Using PBE in SIESTA 5.4.2, we search for the strain along [0001] under uniaxial stress at which the mean nearest-neighbour distance of Na2TaNbO6 (R3) equals 2.0347 Å to within 0.0004 Å. Here the choice is limited: a run can be performed at -0.75, 0, +0.75 and +1.5 %, and at no other setting.

We begin at −0.75 %, where the calculation yields 2.0377 Å.
The first run was made at one end of the range of settings, and its value came out too high. Only settings on one side of it are left to try, so we turn next to 0 %, which gives 2.0345 Å.
The result therefore lies close enough to the target of 2.0347 Å, and we stop after two runs.
If we interpolate between the runs, the value of exactly 2.0347 Å corresponds to about −0.047 %.